Finding the right pressure for the minimum direct gap of H4SeCN2 (Pmc2_1)

Our aim was to tune the pressure until the minimum direct gap of H4SeCN2 (Pmc2_1) came within 0.03 eV of 5.08 eV. All runs were done in VASP with DD-r2SCANH. All crystal structures come from an earlier relaxation with HSE06+D3. Our choice was restricted to the settings we could actually run, which were 0, 1, 2 and 3 GPa.

We started at 0 GPa and got 5.54 eV. The value from the first run, at the extreme setting, was too high. With only one direction left to go, we moved on to 2 GPa. This run gave 5.08 eV. This meets the target of 5.08 eV within the tolerance, which ends the search.